This search runs through 13 crystals that contain carbon to find a formation energy of 0.493 eV/atom, allowing 0.050 eV/atom. Calculations with PBE in CP2K 2026.2 are done for one crystal at a time. Earlier calculations provide the following volume per atom for the candidates.

| candidate | structure | volume per atom (Å³) |
|---|---|---|
| VC | rock salt | 8.97 |
| HfTa2C3 | Immm | 11.42 |
| TiVWC | R3m | 13.13 |
| TaGaC2 | P6_3mc | 13.51 |
| GePb6C5 | Cm | 21.57 |
| TaVWC3 | P3m1 | 10.21 |
| Ta3NbC4 | Cmmm | 11.10 |
| Ta3Ge2PbC2 | Cmm2 | 20.36 |
| Si3Ge3SnC | Pmm2 | 19.97 |
| Si5GeC6 | P31m | 10.77 |
| KYC4 | C2/m | 18.30 |
| Ta3CN2 | Imm2 | 11.03 |
| Cr2GaC | P6_3/mmc | 11.20 |

Among crystals that contain carbon, a larger volume per atom has mostly gone with a higher formation energy in earlier results. The choice of candidates follows this.

1. The calculation for HfTa2C3, the first candidate, yields −0.868 eV/atom.
2. A value below the target calls for a larger volume per atom. The choice is GePb6C5, whose volume per atom is 21.57 Å³, and its result is 1.290 eV/atom.
3. The last two results, taken on a straight line, point to a volume per atom near 17.82 Å³. The next candidate is therefore KYC4, at 18.30 Å³, which gives 0.154 eV/atom.
4. By a linear estimate from the last two results, the target corresponds to a volume per atom near 19.28 Å³. Si3Ge3SnC, with 19.97 Å³, is the closest remaining candidate and gives 0.299 eV/atom.
5. This is too low, so a crystal with a larger volume per atom is next: Ta3Ge2PbC2, with 20.36 Å³. It gives 0.466 eV/atom.

This is the crystal sought. The search ends after five runs.